Runs with PBE0@PBE in GPAW are used to find a crystal with an electron affinity of 0.460 eV, within 0.100 eV. There are 10 films with (111) faces to choose from, and they are calculated one at a time. Before these calculations, all structures were relaxed with PBEsol.

The table shows the band gap for each candidate. These values were obtained in earlier calculations.

```
candidate       crystal structure                              film  band gap (eV)
Mg2Ge(111)                      –           11 Å, Mg at the surface          1.531
Ca2OsH6(111)                Fm-3m                             8.3 Å          4.465
Si(111)                   diamond                  12.5 Å, H-capped          2.240
Si3H(111)                       –   9 Å, H-capped, H at the surface          2.348
Si3F(111)                       –   9 Å, H-capped, F at the surface          2.145
Mg4Be2Ge3(111)                  –           11 Å, Be at the surface          1.399
Si3Br(111)                      –  9 Å, H-capped, Br at the surface          2.156
C(111)                    diamond                   6.2 Å, H-capped          4.324
Si3Cl(111)                      –  9 Å, H-capped, Cl at the surface          2.186
Li2Se(111)           antifluorite                            13.7 Å          4.734
```

The choice of candidates is guided by earlier results. For films with (111) faces, those with a larger band gap mostly have a smaller electron affinity.

The first candidate is Si(111). Its electron affinity comes out as 3.198 eV.

Too high a value calls for a larger band gap. The next candidate is C(111), at 4.324 eV. The result is 0.450 eV.

The target of 0.460 eV is reached within the tolerance. This crystal is the answer, found after two runs.